# Searching among films that contain fluorine for a target electron affinity

I searched 10 films that contain fluorine for one with an electron affinity of 0.941 eV, allowing 0.100 eV either way. The electron affinity of each candidate came from a separate LDA calculation in GPAW. The table below lists the mean nearest-neighbour distance for each candidate, as known from earlier calculations.

| candidate | crystal structure | film | mean nearest-neighbour distance (Å) |
|---|---|---|---|
| MgZnF4(100) | Cmmm | 9.7 Å | 1.94 |
| RbKF2(001) | – | 11 Å, K at the surface | 2.60 |
| RbF(001) | rock salt | 5.5 Å | 2.65 |
| CdF2(110) | fluorite | 7.5 Å | 2.24 |
| RbGaF4(100) | I-4m2 | 14.8 Å | 1.96 |
| LuOF(0001) | R-3m | 18.6 Å | 2.23 |
| SrF2(110) | fluorite | 10.0 Å | 2.41 |
| Sr2CaF6(11-20) | P-3m1 | 7.9 Å | 2.32 |
| NaBiF4(11-20) | R-3m | 8.0 Å | 2.21 |
| CuAgF4(001) | P2_1/c | 5.3 Å | 1.87 |

Among films that contain fluorine, a larger mean nearest-neighbour distance has mostly gone with a smaller electron affinity in earlier results. I used that to guide the choice. Starting with NaBiF4(11-20), the calculated electron affinity is 2.261 eV. This is more than the target, which points toward a larger mean nearest-neighbour distance. SrF2(110), with 2.41 Å, gives 1.065 eV. The result is above the target. I therefore moved to a crystal with a larger mean nearest-neighbour distance, namely RbKF2(001) (2.60 Å), which gives 1.096 eV. Against expectation, the result for RbKF2(001) is further from the target. The mean nearest-neighbour distance is evidently not the whole story, so the search continues. To lower the result, the search moves to a larger mean nearest-neighbour distance, choosing RbF(001) (2.65 Å). Its result is 0.974 eV. This is close enough to the target of 0.941 eV, so the search ends here, after four runs.